## Determination of the biaxial strain in the (0001) plane that gives BN (P6_3/mmc) a specified density

For BN (P6_3/mmc), the biaxial strain in the (0001) plane is varied until the calculated density equals 2.47 g/cm³ within 0.01 g/cm³. All runs use LDA in Quantum ESPRESSO 7.5. Calculations are available only at the following settings: -2.25, -1.5, -0.75 and 0 %.

An initial run is made at 0 % and gives 2.35 g/cm³. At this stage the result is too low. It is known that stretching a crystal usually lowers its density. The search therefore moves to -0.75 %, where the value is 2.39 g/cm³.

From a straight line through the previous two points, the target should be reached at roughly -2.25 %. The next run, at -2.25 %, gives 2.47 g/cm³. This meets the tolerance, and the search is complete after three runs.